## Finding the biaxial strain in the (0001) plane that gives Cd8Te3Se5 (P3m1) a target volume per atom

The target here is a volume per atom of 29.76 Å³ for Cd8Te3Se5 (P3m1), accepted within 0.05 Å³. Runs at different values of the biaxial strain in the (0001) plane are calculated with PBEsol in VASP until one meets it. No run can be made at settings other than -3, -2, -1 and 0 %.

The first run, at 0 %, gives 30.41 Å³. Because stretching a crystal usually gives it more volume, and the value so far is too high, the workflow moves to -2 %. This run gives 29.75 Å³.

This result is within the tolerance, so the search ends here. From an interpolation between the calculated runs, the value of exactly 29.76 Å³ corresponds to about -1.97 %.